Worked example: choosing among crystals of space group P2/m by transverse speed of sound

Consider 12 crystals of space group P2/m. Using MACE-MPA-0 in MACE, we calculate the transverse speed of sound candidate by candidate until one reaches 2.1 km/s within 0.1 km/s.

Earlier calculations give the volume per atom of each candidate, as listed in the table below.

| candidate | volume per atom (Å³) |
|---|---|
| ScAlCu2O4 | 11.70 |
| Ru5Si2Ge | 13.45 |
| Mg5HgO6 | 10.51 |
| Ge2Sn4Se3S3 | 24.72 |
| Al2CoCu | 12.86 |
| Co2PdRuSi8 | 14.26 |
| Fe3Co2Ni7 | 11.20 |
| Ti3TaO8 | 11.14 |
| ScAlGa2N4 | 9.92 |
| CoCu5 | 11.83 |
| BaZrAl4Si4 | 20.88 |
| Li4FeCuO4 | 10.03 |

Earlier results for crystals of space group P2/m show that volume per atom and transverse speed of sound mostly move in opposite directions, so that a larger volume per atom tends to go with a smaller value of transverse speed of sound. We use this to guide the choice among the candidates.

Beginning with Co2PdRuSi8, we find 2.6 km/s. We are above the target and therefore move to a larger volume per atom. For BaZrAl4Si4, at 20.88 Å³, we find 3.1 km/s. The result for BaZrAl4Si4 moved away from the target, against the rule of thumb, so the volume per atom is not all that counts. We continue the search. We are above the target and therefore move to a larger volume per atom. For Ge2Sn4Se3S3, at 24.72 Å³, we find 2.1 km/s. This is the crystal we were looking for, and it took three runs to find it.